Task: find the share of Ge replaced by Si at which the density of Ge5Sn3 (R3) reaches 5.71 g/cm³, within 0.06 g/cm³. We answer this with PBE calculations in GPAW 26.7.0. You can run the calculation at 0, 20, 60, 80 and 100 %, but at no other setting.

Run 1 is at 20 %. We get 5.58 g/cm³. Too low. With only one run, the direction is unknown. So we try 80 % next and get 4.78 g/cm³. The last step went the wrong way. So we try 0 %, on the other side. This gives 5.89 g/cm³. The search ends without a match. The results for 0 % and 20 % enclose 5.71 g/cm³, but both miss the tolerance. We report 20 %, which gives 5.58 g/cm³. A straight line between the two points gives roughly 12 %.